## Al2PN (P3m1): matching a target lattice parameter a by varying the pressure

We searched for the pressure that gave Al2PN (P3m1) a lattice parameter a of 3.513 Å, within 0.009 Å. The calculations used PBE in GPAW 26.7.0. Runs were possible only at 0, 5, 10, 15 and 20 GPa.

At 20 GPa, the first run gave 3.334 Å. So far the result was too low. It is known that pressure usually shortens the lattice parameters. That pointed to 10 GPa as the next setting. The run gave 3.410 Å. A straight line through the last two runs reached the target at about -3.6 GPa. The nearest available setting was 0 GPa. It gave 3.509 Å. This was within the tolerance. The search stopped.